This page records a search among 10 crystals of space group P2_1/c for a minimum direct gap of 5.2 eV, within 0.2 eV. Each candidate is calculated in turn with HSE06 in VASP. Prior to these calculations, the structures were relaxed with r2SCAN.

The candidates are listed with their known mean atomic mass.

| candidate | mean atomic mass (u) |
|---|---|
| LuScAl2O6 | 37.0 |
| LuScAl2Se6 | 74.8 |
| AuP2 | 86.3 |
| Na3YF6 | 27.2 |
| NaBO2 | 16.4 |
| IrP2 | 84.7 |
| ZrO2 | 41.1 |
| LuScAl2S6 | 46.6 |
| TaNO | 70.3 |
| HfSnO4 | 60.2 |

Earlier results for crystals of space group P2_1/c show that those with a higher mean atomic mass mostly have a smaller minimum direct gap. This was used to guide the choice of candidates.

The first candidate is AuP2, for which 0.8 eV is obtained. Too low a value is found, so the search moves to a lower mean atomic mass. For ZrO2, with 41.1 u, 5.3 eV is obtained. Since the result lies within the tolerance of the target, the search among the crystals is ended here, after two runs.